A target electronic permittivity among crystals that contain oxygen

The aim is an electronic permittivity of 7.654 (within 0.090) among 11 crystals that contain oxygen. r2SCAN calculations in the unnamed plane-wave code treat one candidate at a time. Crystal structures were relaxed beforehand with PBEsol. Previously calculated values of the band gap for all candidates are collected in the table that follows.

```
candidate         band gap (eV)
PbTiO3 (I4/mcm)             1.8
Hf3TiO8 (I-42m)             3.8
LiAlO2 (R-3m)               7.4
Zr3TiO8 (I-42m)             3.8
Ba2ZrPbO6 (I4/m)            2.7
MgZnO2 (R-3m)               3.4
Li3SbO4 (I4/mmm)            2.5
Mg3ZnO4 (Cmmm)              4.2
ZrO2 (P4_2/nmc)             4.6
TiSn3O8 (I-42m)             2.5
SrTiO3 (I4/mcm)             2.4
```

For crystals that contain oxygen, earlier results show that a larger band gap mostly goes with a lower electronic permittivity. This trend guides the choice of the next candidate.

1. Starting with ZrO2 yields 5.104.
2. Next is PbTiO3, whose band gap of 1.8 eV is smaller. Its result is 7.593.

With this, the crystal sought is found after two runs.